## Dependence of the density of NbC (rock salt) on biaxial strain in the (111) plane

Aim: to find the biaxial strain in the (111) plane at which the density of NbC (rock salt) reaches 7.915 g/cm³, within 0.010 g/cm³. Method: AM05 calculations in VASP. The protocol allows calculations at -0.8, 0, +0.8 and +1.6 % and at no intermediate or further settings.

First setting: 0 %. Result: 7.833 g/cm³. At this stage the result is too low, and stretching a crystal usually lowers its density. Setting -0.8 % is therefore run next. It gives 7.911 g/cm³. With this result inside the tolerance, the search is concluded.